The question is simple: for which strain along [11-20] under uniaxial stress does the volume per atom of MoP (WC type) come to 14.56 Å³, within a margin of 0.01 Å³? Calculations with PBE in CP2K 2026.2 supply the answer. Only certain settings are open to the calculations here, namely -0.8, 0, +0.8 and +1.6 %.

Starting at 0 %, we obtain 14.54 Å³. Because stretching a crystal usually gives it more volume, a value that is too low points towards +1.6 %. Running that setting yields 14.66 Å³. The runs at 0 % and +1.6 % fall either side of the target, so +0.8 %, lying between them, comes next. The result is 14.60 Å³. The target of 14.56 Å³ falls in the gap between two neighbouring settings, 0 % and +0.8 %, and neither result is within the tolerance. The search therefore stops with 0 % as the closest, at 14.54 Å³. Drawing a straight line between the two results suggests the target would be met at about +0.27 %.